### A search over the thickness of a film with (110) faces for the mean nearest-neighbour distance of CdO (zinc blende)

The aim of this search is to find the thickness of a film with (110) faces at which the mean nearest-neighbour distance of CdO (zinc blende) reaches 2.179 Å, within 0.004 Å. The question is answered with PBE calculations in Quantum ESPRESSO. For this question, the available settings are 3.6, 7.3, 10.9 and 14.6 Å. Runs at any setting in between cannot be made.

The initial run is made at 7.3 Å and gives 2.157 Å.

This falls short of the target. To learn which way the setting has to go, a second run is made at 14.6 Å, giving 2.191 Å.

The runs at 7.3 Å and 14.6 Å fall on either side of the target, and so 10.9 Å, lying between them, is chosen next. It yields 2.178 Å.

With this result the target of 2.179 Å is met within the tolerance, and the search ends.